The question here is at which pressure the change in volume per atom of InSb (zinc blende) reaches -11.8 %, within 0.5 %. I answered it with PBEsol calculations in VASP. I should say that runs are possible at 2, 4, 6 and 8 GPa and at nothing in between.

The first setting tried was 6 GPa, and it gave -10.3 %. That is too high, and from one run alone it isn't clear which way to go, so the second run was at 2 GPa. It gave -4.1 %. This was the wrong direction. Trying 8 GPa on the other side instead gave -12.7 %. 6 GPa and 8 GPa are neighbouring settings, and the target of -11.8 % lies between their results, but neither comes within the tolerance. The closer of the two is 8 GPa, at -12.7 %. A straight line between the two results would reach -11.8 % at about 7.3 GPa.